This search varies the strain along [110] under uniaxial stress for RuSi (CsCl type) until its uniaxial stress comes within 0.3 GPa of -3.2 GPa. Each run uses PBE in Quantum ESPRESSO. Runs are possible only at -1.5, -0.75, +0.75 and +1.5 %.

At -0.75 %, the first result is -1.6 GPa. The value so far is too high. Since more stretching needs more tensile stress, the next run uses -1.5 %. It gives -3.3 GPa. With this result inside the tolerance, the search ends. It takes two runs in all. The runs, interpolated, place exactly -3.2 GPa at roughly -1.456 %.